Which of 14 films that contain scandium has an ionisation energy of 6.92 eV, within 0.10 eV? The ionisation energy is calculated for one candidate at a time, with LDA in CP2K. Before the calculations, all structures were relaxed with PBE. The band gap of every candidate is known from earlier calculations. It is listed in the following table.

\begin{tabular}{lrrr}
\hline
candidate & crystal structure & film & band gap (eV) \\
\hline
ScAl2GaN4(110) & P4mm & 10.7 Å & 0.909 \\
ScGaO3(001) & C2/m & 5.9 Å & 2.450 \\
Sc3Al2N5(010) & Immm & 8.9 Å & 0.620 \\
ScInCdO4(11-20) & R3m & 3.5 Å & 1.730 \\
YSc2AlN4(11-20) & R3m & 4.8 Å & 1.186 \\
ScInO3(100) & C2/m & 17.3 Å & 2.225 \\
ScAl3N4(010) & Cm & 4.8 Å & 1.925 \\
ScN(110) & rock salt & 6.4 Å & 0.883 \\
ScAlO3(11-20) & R3c & 7.6 Å & 3.596 \\
Sc2AlN3(110) & I4/mmm & 6.6 Å & 0.742 \\
Y2Sc2InN5(110) & I4/mmm & 4.7 Å & 0.322 \\
Sc2InN3(10-10) & P-3m1 & 11.2 Å & 0.362 \\
ScAlN2(11-20) & P3m1 & 5.0 Å & 1.691 \\
Sc3AlN4(11-20) & R-3m & 7.8 Å & 0.154 \\
\hline
\end{tabular}

Earlier results for films that contain scandium show that those with a larger band gap mostly have a higher ionisation energy. This trend guided the choice of candidates.

1. The first calculation, for Sc2AlN3(110), gives 3.99 eV.
2. The result is below the target. So the next candidate has a larger band gap: ScGaO3(001), at 2.450 eV. It gives 7.00 eV.

The crystal meets the condition. The search took two runs.